Out of 10 sheets that contain niobium, we look for one with a minimum direct gap of 0.7 eV, within 0.1 eV, and compute the minimum direct gap one candidate at a time with PBE+D3(BJ) in VASP.

We know the mean nearest-neighbour distance of every candidate from earlier calculations. The table shows them.

| candidate | form | mean nearest-neighbour distance (Å) |
|---|---|---|
| TaNbMo2O11 | 2 layers | 1.81 |
| NbBiC2 | single layer | 2.12 |
| NbI2O | 2 layers | 2.35 |
| NbReMo2S8 | 2 layers | 2.40 |
| Nb3Br8 | 2 layers | 2.62 |
| LaNbN2Cl2 | 2 layers | 2.32 |
| NbInP2Br2 | single layer | 2.53 |
| NbSbC2 | turned 180°, Sb over Sb | 2.09 |
| ScNbBr2N2 | single layer | 2.26 |
| NbBiSe2S2 | 2 layers | 2.52 |

We lean on a trend from earlier results. In sheets that contain niobium, the ones with a larger mean nearest-neighbour distance mostly show a smaller minimum direct gap, and that tells us where to look. Our first calculation, for NbBiC2, gives a minimum direct gap of 1.8 eV. That lands too high. We choose NbInP2Br2, which has a larger mean nearest-neighbour distance of 2.53 Å, and get 0.7 eV. Here we find it: this is the crystal we are after.